The goal is a shortest interatomic distance of 2.78 Å, within 0.01 Å, for Ta (bcc). The setting to adjust is the isotropic strain, and each run uses LDA in the unnamed code. Runs can only be set up at the following settings: -1.5, 0, +0.5 and +1 %.

The search begins at +0.5 %, which gives 2.83 Å. So far the result is too high, and it is known that stretching the lattice lengthens the bonds. The search therefore continues with -1.5 % and obtains 2.78 Å. The target of 2.78 Å is now met within the tolerance, and the search is complete.